We looked for the strain along [1-100] under uniaxial stress that brings the volume per atom of Sr3MgPtO6 (R-3c) to 13.442 Å³, with a tolerance of 0.010 Å³, using PET-MAD-S 1.6 in UPET 0.3.1. The calculations could be done at -1.6, -0.8, 0, +0.8 and +1.6 % only.

We started at 0 % and got 13.549 Å³.

Since stretching a crystal usually gives it more volume and our value was too high, it made sense to try -0.8 % next. That run gave 13.495 Å³.

The linear estimate from the last two runs is about -1.59 %. We used -1.6 %, the nearest available setting, which gives 13.443 Å³.

This is close enough to 13.442 Å³, and we are done after three runs.